This brief looks among 8 crystals of space group P2_1 for one with a density of states near the Fermi level of 0.435 states/eV per atom, with a tolerance of 0.004 states/eV per atom. Runs use PBEsol in CP2K, one candidate at a time.

Earlier calculations supply the following mean nearest-neighbour distances for the candidates.

```
candidate  mean nearest-neighbour distance (Å)
CoPtSi2                                 2.3594
CoPdSi2                                 2.3835
CoNiSi2                                 2.3270
Ni2SiGe                                 2.3572
Al2NiRu                                 2.4418
MnPtSiGe                                2.4020
CoReSi2                                 2.3274
CoPtSiGe                                2.3563
```

I rely on a trend from earlier results for crystals of space group P2_1: those whose mean nearest-neighbour distance is larger mostly have a density of states near the Fermi level that is higher. My first run is for Ni2SiGe. The density of states near the Fermi level is 0.371 states/eV per atom. That is too low, so I turn to a crystal with a larger mean nearest-neighbour distance: MnPtSiGe, at 2.4020 Å. It gives 0.521 states/eV per atom. A linear estimate places the target at about 2.3763 Å in mean nearest-neighbour distance. Among the remaining crystals, CoPdSi2 (2.3835 Å) is nearest. Its result is 0.434 states/eV per atom. The result is close enough to 0.435 states/eV per atom. I take this crystal as the answer.